**Selection from crystals of space group Pm by effective hole mass**

Among 11 crystals of space group Pm, a crystal with an effective hole mass of 0.33 mₑ within 0.04 mₑ is sought. The candidates are calculated one after another with GLLB-SC in GPAW. The geometries used here had been obtained beforehand by relaxation with PBEsol.

For each candidate, the minimum direct gap obtained in earlier calculations is given in the table below.

| candidate | minimum direct gap (eV) |
|---|---|
| Al2In2SeS3 | 3.02 |
| Al3InAs4 | 2.22 |
| Ge4Te3S | 0.49 |
| Si5GeN8 | 6.46 |
| Al3GaAs2P2 | 2.20 |
| Si5SnC6 | 2.13 |
| HfSi5N8 | 5.19 |
| Si8GeSnC10 | 2.12 |
| AlGaInB5N8 | 4.09 |
| TaNbSb2O10 | 4.04 |
| Cd4SeS3 | 2.07 |

Among crystals of space group Pm, a larger minimum direct gap has been found in earlier results to go mostly with a larger effective hole mass, and the selection was guided accordingly. The first candidate is HfSi5N8, for which an effective hole mass of 1.37 mₑ is obtained. This result is too high, so a crystal with a smaller minimum direct gap is taken next: Al2In2SeS3, with a minimum direct gap of 3.02 eV. It gives 0.55 mₑ. A straight line through the last two results places the target at a minimum direct gap of about 2.44 eV. Of the remaining candidates, Al3InAs4 comes nearest (2.22 eV) and gives 0.30 mₑ. This crystal meets the target within the tolerance and is thus the one being looked for.